Calculations with PET-OMat-S in UPET 0.3.1 are used to find at which biaxial strain in the (001) plane the volume per atom of B4PN3 (Cm) comes to 7.50 Å³, within 0.02 Å³. Runs could be performed at -1.5, -0.75, 0, +0.75 and +1.5 % and at no other settings.

To begin with, a run at 0 % gives 7.36 Å³. The value so far was too low. Since stretching a crystal usually gives it more volume, the next run moved to +1.5 %, which gave 7.53 Å³. Since the results at 0 % and +1.5 % bracket the target, +0.75 %, which lies between them, comes next and gives 7.45 Å³. For the neighbouring settings +0.75 % and +1.5 %, the results fall on either side of 7.50 Å³ and both lie outside the tolerance. +1.5 % is the closer, with 7.53 Å³. A straight line between the two results meets the target at about +1.22 %.

For reference, the following table gathers every run described above in the sequence in which it was made.

```
strain (%),volume per atom (Å³)
0,7.36
1.5,7.53
0.75,7.45
```